The task was to set the biaxial strain in the (001) plane so that MgSc2Ga2 (P4/mbm) had a volume per atom of 19.493 Å³, within 0.007 Å³. Calculations with PBEsol in VASP 6.6.1 answered it. We could run the calculations at 0, +0.5, +1 and +1.5 % and at no other settings.

A first run at +0.5 % came out at 19.440 Å³.

We had a value that was too low. The physics was clear: stretching a crystal usually gives it more volume. So +1.5 % came next. Its result was 19.544 Å³.

We drew a straight line through the last two results. It hit the target near +1.01 %. We ran the closest setting, +1 %, and got 19.494 Å³.

That fell within the tolerance. No further run was needed.